## Worked exercise: setting the volume per atom of Ga3InAs2P2 (Pmm2) through the biaxial strain in the (001) plane

Task: find the biaxial strain in the (001) plane that gave Ga3InAs2P2 (Pmm2) a volume per atom of 23.75 Å³, to within 0.02 Å³. The calculations were done with MACE-MPA-0 in MACE. Calculations were limited to the settings -0.5, 0, +0.5 and +1 %.

The search started with a run at 0 %, which gave 23.66 Å³.

At this stage the value was too low. It is known that stretching a crystal usually gives it more volume. The search therefore continued with +1 %, and the result was 23.87 Å³.

Drawing a straight line through the last two results, we estimated the target at about +0.43 %. We ran at +0.5 %, the nearest available setting, and obtained 23.76 Å³.

This was within the tolerance of the target, and the search ended after three runs.